# Looking among crystals that contain boron for a given entropy at 298 K

We want to find, among 13 crystals that contain boron, a crystal whose entropy at 298 K is 14.2 J/(K·mol of atoms), allowing 0.5 J/(K·mol of atoms). The entropy at 298 K is calculated for one candidate after another with PBEsol in VASP.

Earlier calculations give the volume per atom of each candidate, as listed below.

| candidate | structure | volume per atom (Å³) |
|---|---|---|
| ZrB2 | P6/mmm | 10.09 |
| HfB2 | P6/mmm | 9.73 |
| CaB6 | Pm-3m | 10.06 |
| CuBSe2 | I-42d | 16.61 |
| Y2HfB6 | R-3m | 11.06 |
| AlBP2 | R3m | 15.84 |
| NiB | Pnma | 7.87 |
| YNi2B2C | I4/mmm | 10.56 |
| VAlB | Cmcm | 10.77 |
| HfNbB4 | Pmmm | 9.39 |
| HfB | rock salt | 13.75 |
| TiB2 | P6/mmm | 8.38 |
| NiW2B2 | Immm | 10.17 |

In earlier results for crystals that contain boron, the volume per atom and the entropy at 298 K mostly rise together: a larger volume per atom tends to come with a higher entropy at 298 K. This informs which candidate we take.

The first candidate is CuBSe2, and its entropy at 298 K comes out as 27.0 J/(K·mol of atoms).

The result exceeds the target. Next comes HfB2, with a smaller volume per atom of 9.73 Å³, and it gives 13.9 J/(K·mol of atoms).

This is the crystal we were looking for, and the search ends here.